Adjusting the biaxial strain in the (0001) plane to reach a set density in Li2NbBiO6 (R3)

The biaxial strain in the (0001) plane at which the density of Li2NbBiO6 (R3) attains 5.849 g/cm³, within 0.007 g/cm³, was located by means of PBEsol calculations in VASP 6.6.1. Runs are available at -1.5, -1, -0.5 and 0 % and at no other settings.

The first calculation, at 0 %, gave 5.800 g/cm³.

The next setting, -0.5 %, was selected on physical grounds: the value so far was too low, and stretching a crystal usually lowers its density. This run gave 5.847 g/cm³.

The result is within the tolerance, and no further runs were needed. In total the search took two runs.